Reaching a chosen in-plane stress in Ir (fcc) by adjusting biaxial strain in the (110) plane

We want to find the biaxial strain in the (110) plane at which Ir (fcc) attains an in-plane stress of -27.158 GPa, to within 2.000 GPa. This is done with a series of calculations using r2SCAN in GPAW. A run is possible at each of -3, -1.5, +1.5 and +3 %, and these are the only settings we can use.

A first calculation at +1.5 % returns 11.009 GPa. The result up to this point is too high. It is known that more stretching needs more tensile stress, so the setting has to be shifted accordingly, and with -1.5 % the calculation gives -12.475 GPa. A straight line through the last two runs reaches the target at about -3.4 %. The nearest available setting is -3 %, and there the result is -26.280 GPa. This meets the target of -27.158 GPa within the tolerance, and so the search is finished.